The task is to find which of 9 crystals that contain cadmium has a formation energy of −2.525 eV/atom, within 0.080 eV/atom. The formation energy is calculated for one candidate at a time with r2SCAN in the unnamed plane-wave code.

Earlier calculations give the volume per atom of each candidate, listed below.

| candidate | structure | volume per atom (Å³) |
|---|---|---|
| LiCdBi | P4/nmm | 23.7 |
| CdTiO3 | R3c | 11.3 |
| Zn3CdTe2Se2 | Cmm2 | 27.1 |
| CdSnO3 | R3c | 12.4 |
| Al4CdAs4Te | R3m | 24.9 |
| ZnCdPbO4 | Pmma | 13.5 |
| Ca2CdO3 | P-3m1 | 13.5 |
| Cd5Se4S | R3m | 28.1 |
| ZnGa2CdCu2S6 | P1 | 19.8 |

In crystals that contain cadmium, the formation energy is mostly higher when the volume per atom is larger, as earlier results show. The search uses this trend to pick candidates.

The first run, for ZnGa2CdCu2S6, yields a formation energy of −0.762 eV/atom. The result lies above the target. Next is CdTiO3, whose volume per atom of 11.3 Å³ is smaller, and the calculation gives −2.520 eV/atom. The value meets the target −2.525 eV/atom within the tolerance, so this crystal is the result of the search.